### The pressure at which HfN (rock salt) reaches a target density

We look for the pressure that brings the density of HfN (rock salt) to 13.942 g/cm³ within 0.010 g/cm³, using PBE in VASP. The set of possible settings consists of 0, 1.5, 3 and 4.5 GPa and nothing in between.

At 0 GPa, the first calculation yields 13.717 g/cm³.

The current result is too low. We use the fact that pressure raises the density and choose 3 GPa as the next setting. This run gives 13.867 g/cm³.

The last two runs, joined by a straight line, reach the target near 4.5 GPa. The run at 4.5 GPa, the nearest setting, returns 13.940 g/cm³.

With this run the target 13.942 g/cm³ is met within the tolerance. The search is complete after three runs.